We ask at which strain along [110] under uniaxial stress the mean nearest-neighbour distance of C (diamond) reaches 1.533 Å, within 0.001 Å. We answer this with PBEsol calculations in Quantum ESPRESSO. Calculations are available only at -2.4, -1.6, -0.8 and 0 %.

At −2.4 %, the first calculation yields 1.519 Å. The result to date is too low. The next step follows from the fact that stretching a crystal usually moves its atoms apart. Setting −0.8 % gives 1.533 Å. With this result inside the tolerance, the search stops.